At what biaxial strain in the (001) plane would the density of AlGa3InSb5 (Imm2) reach 5.08 g/cm³, within 0.01 g/cm³? Calculations with PBE in VASP were used to find out. Only a fixed set of settings was available for the simulations: -2.4, -1.2, 0, +1.2 and +2.4 %.

The initial run was made at −1.2 % and gave 5.15 g/cm³.

With the current value too high, the search drew on a basic fact: stretching a crystal usually lowers its density. Following it, the next run was made at +1.2 % and gave 5.02 g/cm³.

A straight line through the last two runs reached the target at about +0.1 %. The nearest available setting was 0 %, which gave 5.08 g/cm³.

At 0 %, with 5.08 g/cm³, the target of 5.08 g/cm³ was met. The search took three runs.